Calculations with PBE in VASP are used to identify which of 10 crystals that contain lanthanum reaches a band gap of 2.34 eV, within 0.20 eV. The candidates are treated one at a time. The geometries were not optimised in these calculations but taken from an earlier relaxation with PBEsol. The candidates are listed below together with their mean atomic mass, which is known beforehand.

```
candidate     structure  mean atomic mass (u)
LaYO3             P-3m1                    55
LaNbO4             Cmmm                    49
LaYO3              P3m1                    55
LaLuAl2O6          Imm2                    46
La2TiZnO6         Fm-3m                    49
LaFeSi           P4/nmm                    74
La2MgO4          I4/mmm                    52
LaYCo4Au4As4         Pm                   111
La3Sc3Tl2C2       P-4m2                    98
La2PtO4          I4/mmm                    77
```

Earlier results for crystals that contain lanthanum show that those with a higher mean atomic mass mostly have a smaller band gap, and this guides the choice among the candidates. For LaLuAl2O6, the first crystal examined, the result is 4.48 eV. The result exceeds the target, and the search turns to a higher mean atomic mass. The choice is LaFeSi, at 74 u, which yields 0.00 eV. Since the value is too low, the next candidate should have a lower mean atomic mass. La2TiZnO6, with 49 u, gives 2.41 eV. This is the crystal the search was meant to find, and it took three runs to reach it.